Calculations with LDA in SIESTA 5.4.2 were used to find which of 11 crystals that contain hafnium has a formation energy of -4.01 eV/atom, within 0.10 eV/atom. We calculated one candidate at a time.

The mean atomic mass of each candidate is already known and is listed below.

| candidate | mean atomic mass (u) |
|---|---|
| HfSnSe3S (P3m1) | 94 |
| ZrHfO4 (Pc) | 56 |
| RbHf2AlSO5 (Pmmm) | 58 |
| HfCu (CsCl type) | 121 |
| HfO2 (Pca2_1) | 70 |
| HfVSiGe (Pmm2) | 83 |
| ZrHf3Se3S5 (Pm) | 85 |
| HfF2 (I4/mmm) | 72 |
| HfTa2NbC4 (Cm) | 85 |
| Zr3HfSe8 (C2/m) | 90 |
| HfTiC2 (P4/mmm) | 63 |

In earlier results for crystals that contain hafnium, crystals whose mean atomic mass is higher mostly have a higher formation energy. We rely on this trend when selecting candidates.

HfTiC2 was calculated first and gave a formation energy of -0.97 eV/atom.

To lower the result, the next candidate needed a lower mean atomic mass. ZrHfO4, with 56 u, gave -3.99 eV/atom.

It is therefore the crystal that was looked for. The search required two runs.